**Band gap across crystals that contain magnesium: progress toward a match**

Using PBEsol in Quantum ESPRESSO, we searched among 11 crystals that contain magnesium for one whose band gap is 2.348 eV, allowing a deviation of 0.100 eV, and calculated the candidates one by one. The table below gives the mean atomic mass of each candidate, which was known before the search began.

| candidate | structure | mean atomic mass (u) |
|---|---|---|
| MgCo6P4 | P-6m2 | 45.6 |
| MgZn4O5 | I-4m2 | 36.6 |
| MgNb2O6 | Cmmm | 34.0 |
| LiMgF3 | cubic perovskite | 17.6 |
| MgAgPdSn | F-43m | 89.3 |
| MgZrN2 | R-3m | 35.9 |
| Mg5CdSb4 | P-42m | 72.1 |
| MgGeO3 | Pnma | 29.0 |
| MgZn3O4 | P-43m | 35.6 |
| Mg2ZnO3 | C2/m | 27.0 |
| Li2Mg2CS | P4mm | 17.8 |

For crystals that contain magnesium, previous results indicate that the band gap tends to be smaller where the mean atomic mass is higher, and the choice of the next candidate followed this trend.

We began with Mg2ZnO3 and obtained a band gap of 2.742 eV. The result was too high. We therefore chose a candidate with a higher mean atomic mass, MgNb2O6 with 34.0 u, and obtained 2.327 eV. With this result the sought crystal had been found, and no further candidates were examined.